Here is the search for a density of 4.37 g/cm³, within 0.20 g/cm³, among 10 crystals that contain oxygen. The density was calculated for one candidate at a time, with PBEsol in VASP. Here are the candidates with their mean atomic mass, which we already know:

```
candidate   structure  mean atomic mass (u)
Ga4CdSnO8       F-43m                  45.6
SrHfSi3O9       P-6c2                  35.3
Ba2HfPbO6       Fm-3m                  75.6
SrCaSn2O6        Amm2                  46.1
NiHgO2           R-3m                  72.8
TaPb2AsO6        Amm2                  76.6
CsLaTaFeO6      F-43m                  60.5
CuSO4            Cmcm                  26.6
K2PdPbO4        I-4m2                  57.0
MgSn3O4           P-1                  55.6
```

Within crystals that contain oxygen, earlier results point to a higher density for those with a higher mean atomic mass in most cases, so I used that as a guide.

The first candidate was TaPb2AsO6, with a density of 8.73 g/cm³.

That is too high, so the next candidate had a lower mean atomic mass: SrHfSi3O9, at 35.3 u. It gave 4.32 g/cm³.

So the answer is SrHfSi3O9, at 4.32 g/cm³, found in two runs.